Searching crystals that contain niobium for a given density

I ask which of 11 crystals that contain niobium has a density of 8.28 g/cm³, within 0.10 g/cm³, and calculate the density for one candidate at a time with PBE in Quantum ESPRESSO 7.5. For every candidate I already have the mean atomic mass, as the following table shows.

```
candidate,mean atomic mass (u)
TaNbN2 (Imm2),75.5
NbAl4Mo (F222),49.5
RbLiNb2Se6 (R32),75.2
Nb2VSi5Ge (I4mm),50.0
KNbO3 (R3m),36.0
NbMnP2 (P-3m1),52.4
NbGa2 (P6/mmm),77.5
Sr2ZrNbO6 (I4/m),45.5
NbAlPb2O6 (Pmm2),63.0
NbNiSi4 (F222),44.0
Zr2HfNbO8 (P-4m2),48.5
```

In earlier results for crystals that contain niobium, crystals with a higher mean atomic mass mostly had a higher density. I rely on this when picking the next candidate.

A first calculation, for TaNbN2, gives a density of 11.47 g/cm³.

To bring the value down I take NbMnP2, whose mean atomic mass of 52.4 u is lower. It yields 6.02 g/cm³.

Drawing a straight line through the two latest results, I expect the target at a mean atomic mass of roughly 62.0 u. Among those left, NbAlPb2O6, at 63.0 u, is nearest, and I obtain 8.26 g/cm³.

This is the crystal I was looking for.